The aim was to find the pressure that brings the lattice parameter c of Al2B2AsN3 (Pmm2) to 5.2928 Å, within 0.0030 Å. The calculations used rVV10 in the unnamed code. No setting other than 0, 2, 4, 6 and 8 GPa is accessible to the calculations.

The initial run at 4 GPa resulted in 5.3058 Å. So far the result is too high. It is known that pressure usually shortens the lattice parameters. The search therefore moves to 8 GPa. There the value is 5.2820 Å. The last two runs define a straight line that meets the target at roughly 6.2 GPa. The nearest setting we could use was 6 GPa, and it gave 5.2930 Å. This lies within the tolerance of the target value. No further runs are needed.

All runs are collected in the following table in chronological order.

```
pressure (GPa)	c (Å)
4	5.3058
8	5.2820
6	5.2930
```